Which biaxial strain in the (010) plane gives Ga3AlN4 (Cm) the band gap we want

You want to know what biaxial strain in the (010) plane brings the band gap of Ga3AlN4 (Cm) to 3.722 eV, give or take 0.010 eV. I find out with HSE06@PBE in GPAW. For the structures, I rely on relaxations done with PBE before the present calculations. Keep in mind that the setup allows -3, -2, -1 and 0 % and nothing else.

My first run is at 0 %. It gives 3.480 eV. A value below the target came from the very first run, which used an extreme setting. Only the settings on the opposite side are left, and -1 % is tried next, giving 3.596 eV. A straight line through the last two runs reaches the target at about -2.1 %. The nearest setting available is -2 %, and it gives 3.660 eV. From the last two runs, a linear estimate gives about -3.0 %. The nearest available setting is -3 %, and there I get 3.718 eV. This meets the target 3.722 eV within the tolerance, so no further runs are needed.